# Tuning the Fermi velocity of Ba (bcc) by strain along [111] under uniaxial stress

I now ask what strain along [111] under uniaxial stress brings the Fermi velocity of Ba (bcc) to 3.972 ×10⁵ m/s, allowing a tolerance of 0.007 ×10⁵ m/s. To find out, I carried out a series of optB86b-vdW calculations in VASP. The available data are limited to the settings -2.4, -1.2, 0, +1.2 and +2.4 %.

The run at 0 %, with which I began, gives 4.025 ×10⁵ m/s. Being above the target, this result calls for a second run to establish the direction. At +2.4 % I obtain 3.914 ×10⁵ m/s. From the last two runs, a linear estimate puts the target at roughly +1.1 %. At +1.2 %, the nearest available setting, the result is 3.973 ×10⁵ m/s. That is close enough to 3.972 ×10⁵ m/s, and the search is complete.